## Finding the biaxial strain in the (0001) plane that gives ZrHf4NbN6 (P3m1) a chosen in-plane stress

Calculations with PBE in VASP 6.6.1 are used to find the biaxial strain in the (0001) plane at which the in-plane stress of ZrHf4NbN6 (P3m1) comes to 12.025 GPa, within 1.000 GPa. For this question the available settings are -3, -1.5, +1.5 and +3 %. No other values can be computed.

The search starts at +1.5 %, with a result of 5.965 GPa. It is known that more stretching needs more tensile stress. As the value obtained so far is too low, the search moves to +3 %, and the result there is 11.842 GPa. Since this falls within the tolerance, the search is complete after two runs.